### Finding the biaxial strain in the (001) plane that gives MnFe2Co (P2/m) the wanted volume per atom

We look for the biaxial strain in the (001) plane at which MnFe2Co (P2/m) has a volume per atom of 11.744 Å³, within 0.030 Å³, and run MEAM calculations in LAMMPS 22 Jul 2025 to find it. The workflow accepts only -2, -1, 0, +1 and +2 % as settings, so the answer has to come from this list.

Our first run uses 0 % and returns 11.629 Å³. With the value too low, we turn to +1 %, because stretching a crystal usually gives it more volume. This run gives 11.761 Å³. The result falls within the tolerance, and we stop after two runs. Exactly 11.744 Å³ would come at about +0.87 %, by interpolation between the runs.